## Identifying a crystal with a prescribed electronic permittivity among crystals that contain sodium

Calculations with PBEsol in VASP 6.6.1 are used to find, among 9 crystals that contain sodium, a crystal with an electronic permittivity of 2.57, within 0.10. The candidates are treated one at a time.

Values of the minimum direct gap, obtained in earlier calculations, are available for all candidates and are given below.

| candidate | structure | minimum direct gap (eV) |
|---|---|---|
| Na2Te | antifluorite | 2.03 |
| NaYbS2 | R-3m | 3.11 |
| NaLiZnS2 | I-4m2 | 2.08 |
| Na2TaNbO6 | Fm-3m | 1.90 |
| NaSbO3 | Pnma | 1.45 |
| Na2AlGaO4 | P-3m1 | 1.48 |
| Na2SO4 | Fddd | 5.12 |
| Na2SeO4 | Cmcm | 3.47 |
| Na2InH4ClO4 | P4/nmm | 3.37 |

Earlier results for crystals that contain sodium show that those with a larger minimum direct gap mostly have a lower electronic permittivity. This tendency guides the choice of candidates here.

For Na2TaNbO6, the first crystal considered, the electronic permittivity comes out as 5.69. This value is too high, so a crystal with a larger minimum direct gap is considered next: Na2SO4, whose minimum direct gap is 5.12 eV. It gives 2.27. This value is too low, so a crystal with a smaller minimum direct gap is considered next: Na2SeO4, whose minimum direct gap is 3.47 eV. It gives 2.54. The deviation from the target lies within the tolerance. This crystal is accordingly the one sought, found after three runs.